The aim here is to find at which pressure the mean nearest-neighbour distance of Sr2ZrRuO6 (I4/m) comes to 2.1106 Å, within 0.0010 Å. I answer this with r2SCAN calculations in VASP. Calculations can be carried out only at the following settings: 0, 1.5, 3 and 4.5 GPa.

I started the search at 0 GPa, which gave 2.1253 Å. The value obtained so far was too high. Since pressure usually brings the atoms closer together, I chose 3 GPa as the next setting, which gave 2.1130 Å. The result approached the target but did not reach it. Going on to 4.5 GPa gave 2.1074 Å. Neither 3 GPa nor 4.5 GPa brought the result within the tolerance, although these adjacent settings bracket the target of 2.1106 Å. The best of the two is 3 GPa, at 2.1130 Å. By linear interpolation, the target would be met at approximately 3.6 GPa.